We search 8 crystals of space group C2 for an effective hole mass of 0.31 mₑ, within 0.01 mₑ, with one rSCAN calculation in VASP per candidate. Structural relaxation was carried out beforehand with r2SCAN.

Previously calculated band gaps of the candidates are given in the table below.

```
candidate	band gap (eV)
ScIn3Bi2N6	0.7
Cd4Hg2Te4SeS	0.4
Al2GaAg3Se6	0.9
AlGa2Ag3Se6	0.6
In2CdSe2S2	1.6
ScAl2In3N6	2.1
ScGa2In3N6	1.3
YSc6GaN8	0.7
```

Among crystals of space group C2, a larger band gap has mostly gone with a larger effective hole mass in earlier results. The choice is guided by this.

We start with Al2GaAg3Se6, whose effective hole mass comes out as 0.33 mₑ.

Being too high, the result calls for a smaller band gap. ScIn3Bi2N6, with 0.7 eV, gives 0.32 mₑ.

This result is within tolerance of the target, so this is the crystal sought.